We want the thickness of a film with (001) faces at which ZnP2 (P4_32_12) has a mean nearest-neighbour distance of 2.220 Å, within 0.001 Å. To find it, runs are made with PBEsol in VASP 6.6.1. A run may be requested at 4.6, 9.2, 13.8 and 18.4 Å, but not at any other setting.

The first run, at 4.6 Å, gives 2.215 Å. With the first run already at an end of the range and its value too low, there was just one direction left to go. Moving that way to 13.8 Å gave 2.223 Å.

The target lies between the results at 4.6 Å and at 13.8 Å, so the next run is at 9.2 Å, between the two. It gives 2.220 Å. The value lies inside the tolerance, so the search finishes with three runs.

The following table summarises each run in turn, in the order in which the calculations were done.

| thickness (Å) | mean nearest-neighbour distance (Å) |
|---|---|
| 4.6 | 2.215 |
| 13.8 | 2.223 |
| 9.2 | 2.220 |